Calculations with PBEsol in the unnamed plane-wave code were used to find, among 14 crystals that contain aluminium, one whose Young's modulus is 105.38 GPa, within 10.00 GPa. One candidate was calculated at a time. Listed below is the formation energy of each candidate, taken from earlier calculations.

| candidate | structure | formation energy (eV/atom) |
|---|---|---|
| AlGaIn2P4 | Cm | -0.3348 |
| Sc3AlN4 | Pmmm | -1.8070 |
| AlIn3P3N | P3m1 | -0.1337 |
| ThAl | Cmcm | -0.2756 |
| ScAl5N6 | P3m1 | -1.4691 |
| AlIn5N6 | P3m1 | -0.1805 |
| TiAlIrW | F-43m | -0.3474 |
| V2Zn3Al3 | C222 | -0.0816 |
| AlCoCu | I4mm | -0.2164 |
| Al5GaAs3P3 | Cm | -0.4716 |
| TiAlPt2 | P4/mmm | -0.9782 |
| ScAlN2 | R-3m | -1.6375 |
| NbAl2Ru3 | P4/mmm | -0.5903 |
| TiAlO3 | R3c | -2.9118 |

Among crystals that contain aluminium, earlier results indicate that the Young's modulus is mostly lower where the formation energy is higher. This served as a guide in the search.

For ThAl, the first candidate, the Young's modulus came out as 88.49 GPa.

Too low a result was obtained, and the next candidate, Al5GaAs3P3, was picked for its lower formation energy of -0.4716 eV/atom. Its result is 109.75 GPa.

The tolerance is met, so this is the crystal that was being looked for.